### Choosing from phosphorus-doped crystals that contain nitrogen by gap between filled and empty levels

Which of 9 phosphorus-doped crystals that contain nitrogen has a gap between filled and empty levels of 2.0 eV, within 0.1 eV? I calculated the gap between filled and empty levels for one candidate at a time, using PBE in VASP 6.6.1. The distance to the site's neighbours for each candidate, from earlier calculations:

```
candidate    crystal structure                     defect  mean distance to neighbours (Å)
Al4AsN3                  P-43m  P-doped, cell of 32 atoms                            2.388
Ta3Al3N8                  R-3m  P-doped, cell of 28 atoms                            2.315
Ga2InN3                   P3m1  P-doped, cell of 36 atoms                            2.284
GaAlN2                     R3m  P-doped, cell of 28 atoms                            2.223
Na2LiC3N3O3                 Cm  P-doped, cell of 36 atoms                            1.605
TaNO                    P2_1/c  P-doped, cell of 24 atoms                            2.447
AlN                   wurtzite  P-doped, cell of 36 atoms                            2.212
InAlN2                      Cm  P-doped, cell of 36 atoms                            2.357
YN                   rock salt  P-doped, cell of 32 atoms                            2.615
```

Earlier results for phosphorus-doped crystals that contain nitrogen show that those with a larger distance to the site's neighbours mostly have a smaller gap between filled and empty levels. I used this to choose the candidates.

I started with P-doped Al4AsN3. Its gap between filled and empty levels comes out as 0.0 eV. That is too low, so the next candidate has a smaller distance to the site's neighbours: P-doped AlN, at 2.212 Å. It gives 3.0 eV. A linear estimate through the last two results puts the distance to the site's neighbours at about 2.271 Å. The nearest remaining crystal, P-doped Ga2InN3 at 2.284 Å, gives 0.3 eV. The linear estimate from the last two results is a distance to the site's neighbours of about 2.239 Å. The closest remaining candidate is P-doped GaAlN2, at 2.223 Å, giving 2.1 eV. This is the crystal I was looking for, so the search ends here.